The search covers 10 crystals that contain fluorine. The goal is an energy of the first bright exciton of 5.44 eV, within 0.10 eV. Each candidate is calculated in turn with HSE06+BSE in VASP. The structures were not relaxed with the method used here. They were relaxed with HSE06+D3 first.

Known beforehand is the mean atomic mass of every candidate:

```
candidate  structure  mean atomic mass (u)
SiF4            C2/c                  20.8
PNF2          Cmc2_1                  20.7
AsNF2         Cmc2_1                  31.7
H3CF          P2_1/c                   6.8
GeH3F         P2_1/c                  18.9
GeF4            C2/c                  29.7
AsOF              Cc                  36.6
AsPN2F4           Cm                  26.2
CF4             C2/c                  17.6
SiH3F         P2_1/c                  10.0
```

Earlier results for crystals that contain fluorine show that a higher mean atomic mass mostly goes with a lower energy of the first bright exciton. This guides the choice among the candidates. CF4 goes first and gives 9.61 eV. The result lies above the target. Next is AsOF, with a higher mean atomic mass of 36.6 u. It gives 4.42 eV. Joining the last two results with a straight line gives a target mean atomic mass of about 32.9 u. Next is AsNF2, the closest left at 31.7 u. It gives 4.23 eV. This is a step away from the target, contrary to the rule of thumb. The mean atomic mass of AsNF2 did not predict it well. The search continues. We fall short of the target, so the next candidate is AsPN2F4, with a lower mean atomic mass of 26.2 u. Its result is 4.42 eV. Since this falls short of the target, the search moves to a lower mean atomic mass. PNF2 has 20.7 u and gives 5.39 eV. This is the crystal that was sought. The search ends.